Volume per atom of NbC (rock salt) and the strain along [110] under uniaxial stress required for a given value

Calculations with PET-OMAD-S in UPET 0.3.1 are carried out at several values of the strain along [110] under uniaxial stress until the volume per atom of NbC (rock salt) lies within 0.01 Å³ of 11.03 Å³. The available runs are limited to the settings -1.2, 0, +1.2 and +2.4 %.

A first run at +2.4 % gives 11.13 Å³.

Given that stretching a crystal usually gives it more volume, a value that is too high points towards +1.2 %. The run at that setting gives 11.08 Å³.

Drawing a straight line through the two latest results gives roughly 0.0 %. The run is made at 0 %, the nearest available, and returns 11.03 Å³.

This falls within the tolerance of the target, so the search ends.

For reference, the runs are set out below in the order in which they were made.

| strain (%) | volume per atom (Å³) |
|---|---|
| 2.4 | 11.13 |
| 1.2 | 11.08 |
| 0 | 11.03 |